Finding the pressure at which Ga2AsP (P3m1) reaches a chosen density

For Ga2AsP (P3m1), the question is what pressure gives a density of 4.72 g/cm³, within 0.01 g/cm³. Runs at different settings were calculated in the chgnet package with CHGNet 0.3.0. It should be kept in mind that runs are possible only at 0, 1.5, 3 and 4.5 GPa.

The value at 0 GPa, the first setting tried, is 4.62 g/cm³.

At this stage the value is too low. Since pressure raises the density, the search moved to 3 GPa, and the calculation there gave 4.81 g/cm³.

Drawing a straight line through the last two results puts the target at about 1.6 GPa. The closest available setting is 1.5 GPa, and there the value is 4.72 g/cm³.

With this value inside the tolerance, the search is finished.